# Searching among films that contain magnesium for a target minimum direct gap

Which of these 11 films that contain magnesium has a minimum direct gap of 1.80 eV, within 0.09 eV? We calculate the minimum direct gap with PBE in VASP 6.6.1, one candidate at a time. For each candidate, the mean nearest-neighbour distance is known from previous calculations. We list these values first.

| candidate | crystal structure | film | mean nearest-neighbour distance (Å) |
|---|---|---|---|
| MgZnSe2(11-20) | P3m1 | 10.4 Å | 2.48 |
| MgGaInO4(11-20) | R3m | 5.1 Å | 1.96 |
| MgCO3(110) | Pnma | 4.7 Å | 1.42 |
| Mg2TeS(010) | Cm | 8.7 Å | 2.51 |
| MgO(110) | zinc blende | 6.5 Å | 1.92 |
| Mg5Te2S3(100) | I-4m2 | 4.3 Å | 2.49 |
| MgZn4Te4Se(100) | Imm2 | 4.4 Å | 2.56 |
| SrMgCdP2(0001) | – | 15 Å, Mg at the surface | 2.73 |
| Mg2SeS(11-20) | R3m | 8.3 Å | 2.44 |
| MgBe3O4(010) | Cm | 4.3 Å | 1.61 |
| BaMg2P2(11-20) | P-3m1 | 11.0 Å | 2.70 |

We can use what is known about films that contain magnesium. In earlier results, those with a larger mean nearest-neighbour distance mostly had a smaller minimum direct gap, and we choose the next candidate accordingly.

Our first calculation is for MgBe3O4(010), with a result of 3.62 eV. Since we are above the target, we move to a larger mean nearest-neighbour distance. The candidate is Mg2SeS(11-20) (2.44 Å), and it gives 2.96 eV. The result is above the target, so the next candidate should have a larger mean nearest-neighbour distance. We take SrMgCdP2(0001), whose mean nearest-neighbour distance is 2.73 Å, and get 1.10 eV. From the last two results, a straight line suggests a mean nearest-neighbour distance of roughly 2.62 Å. Among the candidates still open, MgZn4Te4Se(100) is closest with 2.56 Å. It gives 1.89 eV. So this crystal fits the target within the tolerance, and we stop here.